Screening crystals that contain yttrium by mean nearest-neighbour distance

Target: a mean nearest-neighbour distance of 2.9874 Å, within 0.0400 Å. Candidates: 15 crystals that contain yttrium. Each is calculated with MACE-MPA-0 in MACE, one at a time.

The table below gives the known mean atomic mass for each candidate.

```
candidate  structure  mean atomic mass (u)
YCr2BiO6          R3                 49.79
LiYSe2          R-3m                 63.45
LaYSc2O6       Fm-3m                 41.37
PrYAl4         F-43m                 56.29
YTaO4           Cmmm                 55.64
Y2ZnO4           R3m                 43.88
YCu5          P6/mmm                 67.77
Y3AlO6            Cm                 38.97
YAl3Ru2       P6/mmm                 62.00
LuYO3         I4/mcm                 62.37
YScTaNbO8         P2                 44.64
Y2Pt2BiSb        R3m                149.79
YZr2V           P3m1                 80.57
Y2Sc2InN5         Cm                 45.26
YScGa2O6      P2_1/c                 36.93
```

For crystals that contain yttrium, a higher mean atomic mass mostly goes with a larger mean nearest-neighbour distance. The choice of candidate follows this.

The search begins with YScGa2O6. The calculated mean nearest-neighbour distance is 1.9308 Å. The value is below the target, so we pick a higher mean atomic mass. YZr2V has 80.57 u and gives 2.9569 Å. This crystal is the one that was looked for.